Calculations with PBEsol in the unnamed plane-wave code are used to determine the strain along [110] under uniaxial stress at which the minimum direct gap of Zn6SeS5 (P-4m2) equals 1.821 eV, within a tolerance of 0.007 eV. Runs are available at 0, +1.5, +3 and +4.5 % and at no other settings.

At 0 %, the calculation yields 1.842 eV. An initial value above the target, obtained at the limit of the range, left settings on only one side to try. Next was +1.5 %: 1.806 eV. The settings 0 % and +1.5 % are neighbours, and the target of 1.821 eV lies between their results, but neither result is within the tolerance. The closer of the two is +1.5 %, with 1.806 eV. A straight line between the two results reaches the target at about +0.9 %.